The aim is to find, among 16 crystals that contain titanium, one with a bulk modulus of 72.5 GPa within 8.0 GPa. Candidates are calculated one at a time with PET-OMat-S in UPET. Earlier calculations give the formation energy of each candidate, listed below.

\begin{tabular}{lr}
\hline
candidate & formation energy (eV/atom) \\
\hline
TiAlN2 (P4/mmm) & -1.3617 \\
Zr2HfTi5N4 (Amm2) & -1.3076 \\
Ti6SeS5 (P-6m2) & -1.3861 \\
TiNi3 (Cu3Au type) & -0.4667 \\
TiAlPdAs (Pmn2\_1) & -0.5126 \\
TiNbAl2 (P4/mmm) & -0.3555 \\
HfTi3CN3 (Amm2) & -1.5778 \\
ZrTiC2 (P4/nmm) & -0.8224 \\
TiTa2Nb3C6 (Pm) & -0.6462 \\
TiIn6W (C2/m) & 0.2572 \\
TiTa2Nb2N5 (R-3m) & -1.0954 \\
TiTaSi2Ge2 (C2) & -0.4020 \\
MgTiHg6 (P-6m2) & 0.0354 \\
TiNbAl2Ru4 (R-3m) & -0.6929 \\
TiVSi2 (Pmmm) & -0.4149 \\
TiAl2Co (R-3m) & -0.1950 \\
\hline
\end{tabular}

Among crystals that contain titanium, a higher formation energy has in earlier results mostly gone with a lower bulk modulus. The search makes use of this.

The search begins with Ti6SeS5. Its bulk modulus is calculated as 133.4 GPa.

As the value is above the target, TiTa2Nb2N5 is tried next, having a higher formation energy (-1.0954 eV/atom). It yields 279.3 GPa.

With TiTa2Nb2N5, the value moved the wrong way, despite the guide. The formation energy does not account for everything, and further candidates are calculated. Since the result is too high, TiIn6W is chosen next for its higher formation energy of 0.2572 eV/atom. The result is 76.2 GPa.

With the target at 72.5 GPa, this result is close enough, and the search concludes with this crystal.